PET-OMAD-S calculations in UPET are used to find the pressure at which SrCl2 (fluorite) has a linear thermal expansion coefficient at 300 K of 23.9 ×10⁻⁶/K, to within 0.2 ×10⁻⁶/K. The available settings are 0, 0.5, 1 and 1.5 GPa, and no runs can be made at other values.

First run at 1.5 GPa: 19.9 ×10⁻⁶/K. The first run used a setting at one end of the available range, and its value came out too low. Only settings on one side remain, so the next run uses 1 GPa. It gives 21.8 ×10⁻⁶/K. The last two points put the target near 0.45 GPa on a straight line. Run at 0.5 GPa, the nearest available, gives 23.0 ×10⁻⁶/K. A straight line through the last two runs reaches the target at about 0.13 GPa. Nearest available setting: 0 GPa, giving 23.8 ×10⁻⁶/K. This is within the tolerance, so the search ends.